From a pool of 10 point defects in crystals that contain silver, one candidate at a time is calculated with PBEsol in the unnamed plane-wave code, with the goal of finding a substitution energy of -1.33 eV to within 0.10 eV. The change in volume per atom of each candidate, known from earlier calculations, is listed below.

| candidate | crystal structure | defect | change in volume (%) |
|---|---|---|---|
| LaAg2 | Imma | Mg-doped, cell of 24 atoms | 0.6 |
| ZnCuAgSnSe4 | I-4 | Hf-doped, cell of 32 atoms | -0.5 |
| InCd2AgS4 | I-42m | Al-doped, cell of 40 atoms | -1.4 |
| AgCSN | Pnnm | Te-doped, cell of 32 atoms | 4.1 |
| Al5NiCu2Ag2 | Cm | Sn-doped, cell of 30 atoms | 2.0 |
| AgBC4N4 | P-43m | P-doped, cell of 40 atoms | 2.1 |
| Cs4AgAu3O4 | Fmm2 | Pb-doped, cell of 36 atoms | 2.1 |
| GaCd2AgTe4 | I-42m | Sn-doped, cell of 32 atoms | 2.1 |
| CsAgC2 | P4_2/mmc | Si-doped, cell of 32 atoms | 1.4 |
| In3Ni5AgAu7 | Amm2 | Ga-doped, cell of 32 atoms | -1.1 |

Among point defects in crystals that contain silver, previous calculations show that a larger change in volume per atom generally accompanies a higher substitution energy. The selection is informed by this correlation.

For the first candidate, Ga-doped In3Ni5AgAu7, the calculated substitution energy is -0.01 eV. The result is above the target, so Al-doped InCd2AgS4, with a smaller change in volume per atom of -1.4 %, is calculated next and gives -1.27 eV. The target is reproduced within the tolerance, and this crystal is accordingly selected.